Runs with LDA in SIESTA are used to pin down the pressure at which the lattice parameter a of ZrSnSeS3 (P3m1) equals 3.599 Å, to within 0.004 Å. Only 0, 1.5, 3, 4.5 and 6 GPa are on offer as run settings.

At 0 GPa the calculation returns 3.661 Å. 3 GPa was chosen next because pressure usually shortens the lattice parameters and the last value was too high. It comes out at 3.617 Å.

A straight line through the last two runs reaches the target at about 4.2 GPa. The nearest setting available is 4.5 GPa, which gives 3.597 Å. That is within the tolerance of the target, so the search stops here after three runs.